Finding one of the films that contain tin with the wanted ionisation energy

We set out to find which of 9 films that contain tin has an ionisation energy of 6.622 eV, within 0.200 eV, calculating the ionisation energy with HSE06@PBE in GPAW for one candidate at a time. Structural relaxation had already been carried out with PBE before these values were calculated.

Earlier calculations have already given the band gap for every candidate, and these values are collected in the following table.

| candidate | crystal structure | film | band gap (eV) |
|---|---|---|---|
| Ge2SnTe2Se(010) | Cm | 8.5 Å | 1.20 |
| SnCO4(100) | I-4 | 9.7 Å | 3.74 |
| Ge4SnTe4S(010) | Cm | 8.4 Å | 1.24 |
| SnPbSeS(11-20) | R3m | 12.8 Å | 1.34 |
| ZnSn2O5(001) | Cmcm | 15.6 Å | 2.21 |
| ZnSnO3(001) | C2/m | 7.7 Å | 3.10 |
| SiSnC2(11-20) | R3m | 6.7 Å | 1.08 |
| SiSn(110) | zinc blende | 8.6 Å, H-capped | 1.76 |
| SnPbTeSe(11-20) | R3m | 8.9 Å | 1.25 |

For films that contain tin, previous results indicate that the ionisation energy tends to be higher where the band gap is larger, and the choice of the next candidate followed this trend. For ZnSnO3(001), the first candidate, the ionisation energy turned out to be 9.028 eV. Since the value lay above the target, the next candidate was SnPbSeS(11-20), which has a smaller band gap of 1.34 eV, and its calculation returned 4.836 eV. A straight line through the last two results puts the target at a band gap of about 2.09 eV. Of the remaining candidates, ZnSn2O5(001) comes nearest with 2.21 eV, and it gave 7.920 eV. From a linear estimate based on the last two results we expected the target near a band gap of 1.84 eV, so we took SiSn(110), the closest remaining candidate at 1.76 eV, and obtained 4.926 eV. No crystal matching the target of 6.622 eV was found. According to the rule that steered the search and the values computed so far, the wanted crystal would have a band gap somewhere between 1.76 eV and 2.21 eV, and the untried candidates all lie outside this window. The result closest to it was ZnSn2O5(001)'s, at 7.920 eV, after four runs in all.